### Finding the share of In replaced by Pb that sets the volume per atom of InPd3 (Cu3Au type)

Question: at which share of In replaced by Pb does the volume per atom of InPd3 (Cu3Au type) reach 16.386 Å³, within 0.040 Å³? We answer this with r2SCAN calculations in VASP. Only the settings 0, 25, 50, 75 and 100 % are available for runs.

Starting point: 50 %. This gives 16.515 Å³. The result lies above the target. A second run at 25 % should show the direction. It gives 16.292 Å³. The search ends without a match. The target, 16.386 Å³, falls between the results for the neighbouring settings 25 % and 50 %. Both miss it by more than the tolerance. 25 % comes closest, at 16.292 Å³. Interpolating linearly gives about 36 %.